**A crystal with a chosen band gap among crystals that contain yttrium**

The question was which of 8 crystals that contain yttrium comes to a band gap of 6.113 eV, within 0.200 eV. I calculated the band gap one candidate at a time with HSEsol in the unnamed plane-wave code.

For every candidate the mean atomic mass was already available, as the table below shows.

| candidate | structure | mean atomic mass (u) |
|---|---|---|
| Y3InO6 | R3 | 47.8 |
| Y3ZnN | Pm-3m | 69.2 |
| YIn3O6 | R3 | 52.9 |
| YInO3 | R3c | 50.3 |
| Y2O3 | R-3c | 45.2 |
| Y3CuN | Pm-3m | 68.9 |
| Y3MgN | Pm-3m | 61.0 |
| Y3CdN | Pm-3m | 78.6 |

Since earlier results for crystals that contain yttrium show that a higher mean atomic mass mostly comes with a smaller band gap, I let this guide the choice.

1. My first choice was Y3CuN, and its band gap turned out to be 0.000 eV.
2. To bring the value up, the next candidate needed a lower mean atomic mass, so I took Y2O3 (45.2 u), which gave 6.001 eV.

That makes this crystal the one being looked for, and the search stops here.